For PdPt2IrSi4 (Pm), we vary the share of Si replaced by Al until the lattice parameter c matches 6.131 Å within 0.006 Å. All runs use PBE in VASP. The available settings are limited to 0, 6.25, 12.5 and 25 %.

A first run at 25 % gives a value of 6.162 Å. The result at the extreme setting exceeds the target, which leaves settings on a single side. Of these, 6.25 % is the next to run, and it returns 6.081 Å. The last two runs define a straight line that meets the target at about 17.8 %. We therefore calculate at 12.5 %, the nearest option, which gives 6.131 Å. The result meets the target of 6.131 Å within the tolerance, so the search stops after three runs.